### Crystals of space group Cm screened by minimum direct gap

Which of 17 crystals of space group Cm has a minimum direct gap of 1.822 eV, within 0.090 eV? The minimum direct gap is calculated with HSE06@PBE in GPAW, one candidate at a time. The structures were relaxed with a different method, r2SCAN, before these calculations. The table below gives the mean atomic mass of each candidate, known in advance.

| candidate | mean atomic mass (u) |
|---|---|
| Ge4SnTe4Se | 99.9 |
| Al2GaIn2Sb5 | 96.2 |
| AlGa3SbAs3 | 72.8 |
| AlGaIn4N6 | 53.3 |
| B4PN3 | 14.5 |
| MgPb4Se2S3 | 110.7 |
| Ga2AsP | 61.3 |
| MgZn3O4 | 35.6 |
| AlGaIn2As4 | 78.3 |
| Al2Ga3InP6 | 47.0 |
| Ga5InP6 | 54.1 |
| MgSiGeSnN4 | 37.5 |
| MgZnCd2Te4 | 103.1 |
| CaMg2CdTe4 | 88.9 |
| BaSrHN | 60.0 |
| Bi3AsTe5Se | 141.9 |
| B6PN5 | 13.8 |

Among crystals of space group Cm, a higher mean atomic mass mostly goes with a smaller minimum direct gap, according to earlier results. The search uses this as a guide.

The first candidate is AlGaIn2As4. Its minimum direct gap comes out as 0.898 eV.

Too low. The search moves to a lower mean atomic mass and takes MgSiGeSnN4 (37.5 u). Its result is 2.471 eV.

By a linear estimate from the last two results, the target lies near a mean atomic mass of 54.3 u. The closest candidate left is Ga5InP6 (54.1 u). It gives 2.148 eV.

A linear estimate through the last two points gives a mean atomic mass of about 70.9 u. The nearest candidate still untried is AlGa3SbAs3, at 72.8 u, and it gives 1.050 eV.

Joining the last two results by a straight line suggests a mean atomic mass of about 59.7 u. BaSrHN, at 60.0 u, is the nearest remaining candidate and gives 2.891 eV.

A straight line through the last two results puts the target at a mean atomic mass of about 67.4 u. Of the remaining candidates, Ga2AsP comes nearest, with 61.3 u, and gives 1.900 eV.

That matches the target of 1.822 eV, so this is the crystal sought. The search stops here.